Which biaxial strain in the (001) plane gives Mg2Cd2Te2SeS (Pmm2) the required volume per atom

PET-OMat-S calculations in UPET locate the biaxial strain in the (001) plane that gives Mg2Cd2Te2SeS (Pmm2) a volume per atom of 30.455 Å³, within 0.020 Å³. We can run calculations only at -1, -0.5, 0, +0.5 and +1 %.

The first run, at 0 %, gives 30.645 Å³.

The current result is too high, and stretching a crystal usually gives it more volume. The search therefore tries −1 % next and obtains 30.441 Å³. This lies within the tolerance around the target of 30.455 Å³, so the search stops after two runs.